This section describes a search for the pressure that brings the lattice parameter c of NiCu2Pt (C2/m) to 4.4160 Å, with a tolerance of 0.0020 Å. All runs use PET-OMat-S in UPET. Only the settings 0, 1.5, 3 and 4.5 GPa are available for runs.

The search is started at 0 GPa, where 4.4503 Å is found. So far the result is too high. It is known that pressure usually shortens the lattice parameters. The search is therefore moved to 3 GPa, and 4.4264 Å is obtained.

A linear estimate places the target at about 4.3 GPa. Since 4.5 GPa is the nearest setting available, the next run is made there, with a result of 4.4148 Å. The target is thereby met within the tolerance, so no further runs are made.